# AlGaPN (P3m1): minimum direct gap against thickness of a film with (11-20) faces

Question: at which thickness of a film with (11-20) faces does the minimum direct gap of AlGaPN (P3m1) reach 1.551 eV, within 0.030 eV? We answer this with WC calculations in GPAW. We did not relax the structures again here. They had already been relaxed with PBEsol. Only the settings 3.5, 5.2, 6.9 and 8.6 Å are available for runs.

Starting point: 8.6 Å. This gives 1.090 eV.

The opening run used one end of the settings. Its value is below what we want. Only the settings on one side can help now. With 6.9 Å, the result is 1.542 eV. This value is close enough to the target of 1.551 eV. The search took two runs.